Finding the pressure that gives TiPdGe (half-Heusler) the wanted isotopically pure lattice thermal conductivity at 300 K

We look for the pressure at which TiPdGe (half-Heusler) has an isotopically pure lattice thermal conductivity at 300 K of 33.2 W/(m K), within 0.6 W/(m K), and run PET-OMat-S+D3(BJ) calculations in UPET to find it. We pick the answer from 0, 5, 10 and 20 GPa, because those are the only settings we can run.

At 0 GPa, the first calculation yields 29.7 W/(m K). We begin at the edge of the range and get a value that is too low. This leaves one direction open, so we continue with 10 GPa and obtain 35.3 W/(m K).

A straight line through the last two points meets the target at roughly 6.3 GPa. At 5 GPa, the nearest setting, we get 33.0 W/(m K). That is close enough to the target of 33.2 W/(m K), and the search ends.